Goal: a mean nearest-neighbour distance of 2.547 Å (within 0.002 Å) for Ga2SbAs (P-4m2), reached by changing the biaxial strain in the (100) plane. Calculations were done with PBEsol in GPAW. Calculations could be set up at -1.6, -0.8, 0, +0.8 and +1.6 % and at no other settings.

Starting at 0 %, we obtained 2.531 Å.
Because stretching a crystal usually moves its atoms apart and the last result was too low, the next setting followed directly: +1.6 %. Its run gave 2.546 Å.
This was within the tolerance, so the search ended after two runs.